Question: which of the 13 crystals of four elements has a formation energy of −3.348 eV/atom, within 0.090 eV/atom? I calculate the formation energy with PBE+U in VASP, one candidate at a time. The mean atomic mass of each candidate, known before the search:

| candidate | mean atomic mass (u) |
|---|---|
| Na2CaVF7 (Imma) | 24.54 |
| CsIn2FeF10 (Pmma) | 43.46 |
| NaLiV4O8 (P-1) | 25.84 |
| Ca2Mn2CdO7 (Cmcm) | 34.54 |
| CsRb2Ni2F9 (P6_3/mmc) | 42.30 |
| Cs3FeNiO4 (Cmcm) | 64.14 |
| RbCrCoF6 (C2/m) | 34.49 |
| Y2NiSi4O12 (C2/m) | 28.46 |
| CsMnAsO4 (Pnma) | 46.68 |
| Gd2Al9RhRu2 (Cmcm) | 61.60 |
| MnAg2O2F (P-3m1) | 53.61 |
| BaDyMn2O6 (Cmmm) | 50.57 |
| RbMg3MnF9 (P-6c2) | 27.45 |

Among crystals of four elements, a higher mean atomic mass has mostly gone with a higher formation energy in earlier results, so I let the mean atomic mass guide my choice.

I begin with Ca2Mn2CdO7 and get −2.271 eV/atom. The result is too high. Next is Na2CaVF7, with a mean atomic mass of 24.54 u, which is lower. It gives −3.403 eV/atom. It matches −3.348 eV/atom within the tolerance, so this is the crystal I wanted.